The task was to find the biaxial strain in the (001) plane that brought the mean nearest-neighbour distance of SiGe (zinc blende) to 2.417 Å, within 0.002 Å. Each run was an optB88-vdW calculation done in CP2K. We restricted ourselves to -1.6, -0.8, 0, +0.8 and +1.6 %, because no calculations could be carried out at any other setting.

As a starting point we chose +0.8 %. The result was 2.442 Å.
We were too high at this stage. Since stretching a crystal usually moves its atoms apart, we moved to 0 %, on the side that should correct this. That run gave 2.433 Å.
Using a linear estimate from the last two runs, we expected the target at about -1.42 %. The run at -1.6 %, the nearest available setting, gave 2.416 Å.
The value lay within the tolerance, and the search was complete after three runs.

The table below lists all the runs described above, in the order in which they were made.

| strain (%) | mean nearest-neighbour distance (Å) |
|---|---|
| 0.8 | 2.442 |
| 0 | 2.433 |
| -1.6 | 2.416 |